The task is to find, among 11 crystals that contain tellurium, a crystal with a minimum direct gap of 0.4 eV, to within 0.1 eV. Each candidate is calculated separately with mTASK in VASP. The crystal structures were relaxed with r2SCAN before these calculations.

The mean atomic mass needs no new calculation. Its values for all candidates are:

| candidate | structure | mean atomic mass (u) |
|---|---|---|
| Mg2TeSe | P3m1 | 64 |
| TlAgTe | Pnma | 147 |
| MgTe | wurtzite | 76 |
| CaTe | NiAs type | 84 |
| TeO3 | R-3c | 44 |
| Ag2SnTe3 | Cmc2_1 | 120 |
| Zn3TeSeS | Imm2 | 72 |
| MgCdTe2 | Pmc2_1 | 98 |
| TeSeO4 | Ima2 | 45 |
| Cd3TeSeS | Imm2 | 96 |
| In2TeS | Pmn2_1 | 97 |

Within crystals that contain tellurium, earlier results show that the minimum direct gap is mostly smaller when the mean atomic mass is higher. Candidates are chosen with this in mind.

For TeSeO4, the first candidate, the calculation gives 4.3 eV.

We need a lower value and therefore a higher mean atomic mass. The next candidate, Ag2SnTe3 (120 u), yields 0.5 eV.

The result matches the target of 0.4 eV, so this is the crystal sought. The search ends after two runs.